The target is a maximum zone-centre phonon frequency without LO shift of 142.2 cm⁻¹, within 20.0 cm⁻¹, and the candidates are 10 crystals of two elements. Calculations with r2SCAN in VASP are run for one of them at a time.

The following table lists the mean nearest-neighbour distance for each candidate, taken from earlier calculations.

```
candidate     structure  mean nearest-neighbour distance (Å)
PbSe          NiAs type                                 3.11
Cu2O       antifluorite                                 2.21
Si9C                I-4                                 2.13
RuSn2            rutile                                 2.61
SnO2               Pa-3                                 2.08
Al2Pd      antifluorite                                 2.55
LaH2           fluorite                                 2.45
TaHg3        Cu3Au type                                 3.04
Ir2P       antifluorite                                 2.41
HfPd2            I4/mmm                                 2.78
```

For crystals of two elements, earlier results suggest that where the mean nearest-neighbour distance is larger, the maximum zone-centre phonon frequency without LO shift is mostly lower. That points us toward the next candidate.

First we calculate HfPd2 and obtain 192.4 cm⁻¹. Since the value is too high, we pick a candidate with a larger mean nearest-neighbour distance. That is TaHg3, at 3.04 Å, which yields 129.7 cm⁻¹. With this crystal the target of 142.2 cm⁻¹ is met, and the search ends after two runs.